This entry seeks the share of As replaced by P at which CaHgAs (P-62m) has a formation energy of -0.628 eV/atom. A deviation of 0.003 eV/atom is accepted. The runs use PBEsol in VASP. Runs are available only at the following settings: 0, 33.3, 66.7 and 100 %.

The first run, at 33.3 %, gives -0.648 eV/atom. This is too low. One run does not show which way to go. A second run at 100 % gives -0.613 eV/atom.

Drawing a straight line through the last two results gives about 71 %. The closest setting available is 66.7 %. It yields -0.630 eV/atom. This value counts as a match for the target of -0.628 eV/atom. The search ends here.